### Finding the biaxial strain in the (001) plane at which YSc2InN4 (I-4m2) reaches a target density

At which biaxial strain in the (001) plane does the density of YSc2InN4 (I-4m2) come to 6.09 g/cm³, within 0.01 g/cm³? This was determined from PET-OMAD-S+D3(BJ) calculations in UPET. Only the settings -0.75, 0, +0.75 and +1.5 % are accessible in the present set of runs.

At +0.75 %, the initial calculation yields 5.96 g/cm³. At this stage the result was too low. It is known that stretching a crystal usually lowers its density, so 0 % was chosen next, giving 6.03 g/cm³. Linear estimation from the last two results places the target near −0.64 %, so we ran −0.75 %, which yields 6.09 g/cm³. This lies within the tolerance, and the search for 6.09 g/cm³ ended after three runs.